We want to find the share of Ba replaced by Sr at which BaO (rock salt) has a maximum zone-centre vibration frequency of 292.92 cm⁻¹, allowing 6.00 cm⁻¹ either way. Each run is a calculation with PBEsol in the unnamed code. Runs are available at 0, 25, 50, 75 and 100 % and at no other settings.

To begin, we try 25 %. The result is 219.35 cm⁻¹. That is too low. With one run we cannot yet tell which way to go, so we try 75 % next and get 291.74 cm⁻¹. This is within the tolerance of the target, so the search ends here after two runs.